Aim of this experiment: find the strain along [0001] under uniaxial stress that brings the minimum direct gap of CaBe2As2 (P-3m1) to 1.59 eV (tolerance 0.03 eV). Method: r2SCAN, as implemented in VASP. Keep in mind that calculations are possible at -2, -1, 0, +1 and +2 % and at no other settings.

The starting point is 0 %, with a result of 1.74 eV. That is too high. With one run we cannot tell which way to go, so a second run is made at −2 %. It gives 1.99 eV. A straight line through the two latest points gives about +1.2 %. We run the nearest available setting, +1 %, and get 1.60 eV. The target is reached within the tolerance after three runs, and the search is complete.